Target volume per atom for SiC (P6_3mc): search over the strain along [11-20] under uniaxial stress

This page records a search for the strain along [11-20] under uniaxial stress that gives SiC (P6_3mc) a volume per atom of 10.780 Å³, within 0.020 Å³. All runs were made with PBE in GPAW 26.7.0. Runs may be carried out at -3, -1.5, 0, +1.5 and +3 %, and at no other settings.

The first run is made at 0 %, and 10.547 Å³ is obtained. It is known that stretching a crystal usually gives it more volume. With the current value too low, the search was therefore moved to +1.5 %, which gave 10.658 Å³. About +3.1 % is obtained as a linear estimate from the last two runs. +3 % is the nearest setting available, and 10.766 Å³ is found there. With this, the target of 10.780 Å³ is met within the tolerance, and the search is ended.